For WMo3Te8 (Imm2), the biaxial strain in the (010) plane is sought at which the in-plane stress equals -3.5 GPa within a tolerance of 0.3 GPa. The in-plane stress is calculated with r2SCAN+rVV10 using VASP 6.6.1. Calculations are available only at -2, -1, +1 and +2 %.

The first run, at +1 %, gives 1.5 GPa. Because more stretching needs more tensile stress, a value that is too high points to -1 % as the next setting. This run gives -1.6 GPa. A straight line through the last two runs reaches the target at about -2.2 %. The nearest available setting lies at -2 %, where the result is -3.3 GPa. With this result inside the tolerance, the search is complete after three runs.